# Which biaxial strain in the (11-20) plane gives ZnS (R3m) the wanted band gap

The question is at which biaxial strain in the (11-20) plane the band gap of ZnS (R3m) reaches 1.903 eV, within 0.030 eV. I answered it with PBE calculations in CP2K. Calculations can only be done at -1.5, 0, +1.5 and +3 %.

The first run, at +1.5 %, gives 1.820 eV. The result lies below the target, so a second point is needed to find the direction. At 0 % the value is 1.991 eV. There is no setting between 0 % and +1.5 %, and the target of 1.903 eV sits between their results without either being within the tolerance. The closest is +1.5 %, giving 1.820 eV. A linear estimate for the target is about +0.8 %.